Search over biaxial strain in the (001) plane for NiF2 (rutile). Goal: minimum direct gap 1.15 eV ± 0.01 eV. Each run uses PBEsol in VASP. The available settings are limited to -2.4, -1.2, 0, +1.2 and +2.4 %.

The first run, at +2.4 %, gives 1.07 eV.

The first run used the setting at one end of the range, and its value came out too low. That leaves only the settings on one side, so 0 % is tried next. It gives 1.14 eV. The result lies within tolerance. Total: two runs.